The question addressed is at which pressure the volume per atom of Fe2CoNi (Heusler) comes to 10.691 Å³, within 0.030 Å³. It is answered with PBEsol calculations in VASP 6.6.1. The available settings are limited to 0, 3, 6 and 12 GPa.

A first run is made at 0 GPa and gives 10.985 Å³. Because pressure lowers the volume per atom, and the value so far is too high, the search was moved to 6 GPa. A value of 10.691 Å³ was found. This lies within the tolerance of the target, and the search is stopped here.